Finding the strain along [010] under uniaxial stress that gives CuAgS (Pnma) the wanted minimum direct gap

For CuAgS (Pnma), we search for the strain along [010] under uniaxial stress that gives a minimum direct gap of 0.563 eV, within 0.006 eV. Each run uses PBE in GPAW. We can run the calculations only at 0, +0.5, +1 and +1.5 %.

We begin with +1.5 %, which gives 0.694 eV. We begin at the edge of the range and get a value that is too high. This leaves one direction open, so we continue with +0.5 % and obtain 0.612 eV.

A straight line through the last two points meets the target at roughly −0.10 %. At 0 %, the nearest setting, we get 0.565 eV. This meets the target of 0.563 eV within the tolerance, which ends the search after three runs.